Question: which biaxial strain in the (001) plane brings the density of PdPt3SiGe3 (Pm) to 12.288 g/cm³, within 0.008 g/cm³? Method: r2SCAN in VASP. The settings that can be computed are -1.5, -1, -0.5 and 0 %.

At 0 %, the first result is 12.129 g/cm³.

A value that is too low calls for a change of setting. It is known that stretching a crystal usually lowers its density. This points to -0.5 %. With -0.5 %, the value is 12.183 g/cm³.

The next setting comes from a straight line through the last two runs, which gives about -1.47 %. The nearest available choice is -1.5 %. The run there gives 12.290 g/cm³.

This lies close enough to the target of 12.288 g/cm³. The search stops after three runs.

The table below lists every run in chronological order.

| strain (%) | density (g/cm³) |
|---|---|
| 0 | 12.129 |
| -0.5 | 12.183 |
| -1.5 | 12.290 |